**Finding a crystal with a chosen Debye temperature among elemental crystals**

The question: which of 11 elemental crystals has a Debye temperature of 388.9 K, within 10.0 K? The Debye temperature is calculated with CHGNet 0.3.0 in the chgnet package, one candidate at a time.

The following table lists the volume per atom of the candidates. All values come from earlier calculations.

```
candidate,structure,volume per atom (Å³)
Mo,bcc,15.91
Al,fcc,16.53
W,bcc,16.16
Ir,fcc,14.56
Zr,P6/mmm,23.17
Ni,hcp,10.74
Se,Pm-3m,21.82
Ru,hcp,13.96
Hf,fcc,22.39
Co,hcp,10.90
V,bcc,13.45
```

The trend holds within elemental crystals. Earlier results link a larger volume per atom to a lower Debye temperature in most cases. So the volume per atom guides the choice.

We start with Ni. The result is 448.4 K. Above the target, so we move to a larger volume per atom. V (13.45 Å³) yields 385.7 K. The target was 388.9 K. This crystal meets it, so the search stops here.